The question is which of 15 crystals of three elements reaches a density of 4.6 g/cm³, with a tolerance of 0.3 g/cm³. r2SCAN calculations in GPAW test one candidate at a time. The mean atomic mass of each candidate is already known:

| candidate | structure | mean atomic mass (u) |
|---|---|---|
| Ca2LiAl | Heusler | 28.5 |
| Sn2Bi2O7 | Fd-3m | 69.8 |
| Na2TeBr6 | Fm-3m | 72.6 |
| YGaP2 | P-4m2 | 55.1 |
| Ti2Nb4C3 | P-3m1 | 55.9 |
| Al2Cu5Pt | R-3m | 70.8 |
| Al3Cu2Ir | Fmm2 | 66.7 |
| Pd2SiGe | Pmn2_1 | 78.4 |
| Ba3SiO | Pm-3m | 91.2 |
| Si3Ge3N8 | C2 | 29.6 |
| Zr3HfO8 | P-4m2 | 48.3 |
| TaPdGe | P4/nmm | 120.0 |
| TiAlAs | Fdd2 | 49.9 |
| WMoC2 | R-3m | 76.0 |
| LiAlSe2 | R3m | 48.0 |

For crystals of three elements, earlier results show that the density is mostly higher when the mean atomic mass is higher, so the next candidate is chosen with that in mind.

Calculated first, Al2Cu5Pt gives a density of 9.3 g/cm³.

Since the value is too high, Si3Ge3N8 follows, with its lower mean atomic mass of 29.6 u. The result is 4.7 g/cm³.

It is therefore the crystal that was sought, and no further candidates need checking.